Finding the strain along [010] under uniaxial stress that gives W3MoSe6S2 (Pm) a chosen density

The question is which strain along [010] under uniaxial stress brings the density of W3MoSe6S2 (Pm) to 8.36 g/cm³, within 0.01 g/cm³. Runs with PBE+D3(BJ) in VASP are used to find it. Each calculation must use one of the settings -1.5, 0, +1.5 and +3 %. Settings outside this list are not available.

At 0 %, the result is 8.52 g/cm³. The value obtained so far was too high. It is known that stretching a crystal usually lowers its density. The next run therefore used +1.5 %, on the side this points to. It gave 8.44 g/cm³. A straight line through the last two runs reaches the target at about +3.0 %. The nearest available setting is +3 %, which gives 8.36 g/cm³. This value is within the tolerance. The search ends after three runs.